# Finding the share of As replaced by P at which AlAs (zinc blende) reaches a target lattice parameter a

The question is at what share of As replaced by P the lattice parameter a of AlAs (zinc blende) equals 5.572 Å, give or take 0.010 Å. Each run is a PET-OMAD-S+D3(BJ) calculation in UPET. Only a fixed set of settings can be run here: 0, 25, 50, 75 and 100 %.

We start at 0 % and get 5.625 Å. Too high on the first run, at the edge of the range. Only one direction is left to search. With 25 %, the result is 5.573 Å. That matches 5.572 Å within the tolerance, so no more runs are needed.